For BaMg2Bi2 (P-3m1), the share of Bi replaced by As giving a lattice parameter a of 7.8094 Å within 0.0300 Å is located with LDA calculations in GPAW. Only 0, 25, 50, 75 and 100 % are supported as settings for new runs.

A first run is made at 25 %, giving 8.1518 Å. This is too high, and the direction is not yet known, so a second run is made at 50 %. It gives 8.0011 Å. Linear estimation from the last two runs gives about 82 %. The run is made at 75 %, the closest available, with the result 7.8248 Å. With this, 7.8094 Å is matched within the tolerance after three runs, and the search is closed.